Selecting the share of Hf replaced by Sc for a given bulk modulus in HfN (rock salt)

The aim is to determine the share of Hf replaced by Sc at which the bulk modulus of HfN (rock salt) reaches 211 GPa to within 4 GPa. The question is addressed through calculations with PBEsol in VASP. Runs were possible at 0, 25, 50, 75 and 100 % only, and the discussion below is confined to these settings.

Beginning at 75 %, the first run returns 238 GPa.

Because the value is too high and one run does not show which way to move, a second setting, 25 %, is tried. The result there is 277 GPa.

Since the change went the wrong way, the setting is moved to the opposite side, to 100 %. The result there is 213 GPa.

This is sufficiently close to the target value of 211 GPa, and the search ends here.